## Tuning the isotropic strain to reach a chosen volume per atom for Al (fcc)

For Al (fcc), the question was which isotropic strain would bring the volume per atom to 14.95 Å³, within 0.09 Å³. Runs with PBEsol in the unnamed plane-wave code were made to settle it. Calculations were limited to the settings -3, -2.5, -2, -1.5, -1, -0.5, 0, +0.5, +1, +1.5, +2, +2.5 and +3 %.

At +1 %, the first calculation gave 16.68 Å³. At this stage the value was too high. It is known that a stretched lattice has more volume per atom. The search therefore continued with +0.5 %, and the result was 16.43 Å³.

According to a straight line through the two latest points, the target lay near -2.46 %. A run at -2.5 %, as close to this as possible, gave 15.00 Å³. With the result inside the tolerance around the target of 14.95 Å³, the search finished after three runs.